### Finding the biaxial strain in the (0001) plane that gives Cs2O (R-3m) a desired volume per atom

The question addressed here is at which biaxial strain in the (0001) plane the volume per atom of Cs2O (R-3m) reaches 33.9 Å³, within 0.1 Å³, and it is answered by r2SCAN calculations in VASP 6.6.1. Calculations are available only at -2.25, -1.5, -0.75 and 0 %, so the answer can be given only in terms of these settings.

The first run, at 0 %, gives 34.4 Å³. The value obtained so far is too high, and since stretching a crystal usually gives it more volume, the next run was placed at -1.5 %, which gave 33.9 Å³. Since this agrees with the target of 33.9 Å³ within the tolerance, no further runs are needed.